Search for a target band gap among crystals that contain niobium

For 11 crystals that contain niobium, the question is which one reaches a band gap of 0.62 eV within 0.10 eV. One candidate after another is calculated with TASK, using VASP. The geometries come from an earlier relaxation with r2SCAN. For all candidates, the mean atomic mass is known already, as listed here.

```
candidate           mean atomic mass (u)
Nb4Cu3 (P6/mmm)                     80.3
NbAlO4 (I-4m2)                      30.6
Nb4N5 (I4/m)                        49.1
NbN (I4_1md)                        53.5
TaNbAg2O6 (R3)                      58.6
CaNbVO6 (Cm)                        31.1
Nb2MoO8 (Cmm2)                      37.3
CsNbO3 (P4mm)                       54.8
HfNbAlN3 (P3m1)                     56.7
Ba2HfNbO6 (P4/mmm)                  64.2
HfNbAlN3 (P-3m1)                    56.7
```

Guided by earlier results for crystals that contain niobium, in which a higher mean atomic mass mostly came with a smaller band gap, the search picks its candidates accordingly.

The first candidate is NbAlO4, with a calculated band gap of 2.51 eV.

A higher mean atomic mass is needed after this high result, and NbN, at 53.5 u, is calculated next, giving 0.61 eV.

That crystal meets the target of 0.62 eV, and the search stops here.